## Search over biaxial strain in the (0001) plane for a target mean nearest-neighbour distance in CrSe2 (P6_3/mmc)

Sought here is the biaxial strain in the (0001) plane that gives CrSe2 (P6_3/mmc) a mean nearest-neighbour distance of 2.432 Å within 0.002 Å. The values come from r2SCAN+rVV10 in VASP. At settings other than -2, -1, 0, +1 and +2 %, no runs can be done.

At 0 %, the first run gives 2.415 Å. The value so far is too low. Since stretching a crystal usually moves its atoms apart, the next run moves to +1 %, which gives 2.423 Å. Drawing a straight line through the last two points puts the target near +2.1 %, so +2 % comes next and gives 2.432 Å. The target of 2.432 Å is met within the tolerance, and the search is complete after three runs.